For PbTiO3 (P4mm), the strain along [110] under uniaxial stress was sought at which the band gap equals 1.591 eV to within 0.002 eV, using ABINIT 10.8.3 with LDA. Only the settings 0, +1.5, +3 and +4.5 % can be used for the runs.

At +1.5 %, the first calculation yielded 1.584 eV. The value falls short of the target, and with a single point the direction of change is unknown. A second calculation at +3 % gave 1.551 eV.

This moved away from the target. The direction was therefore reversed, and 0 % gave 1.590 eV. The target of 1.591 eV is thereby met within the tolerance, and the search was stopped.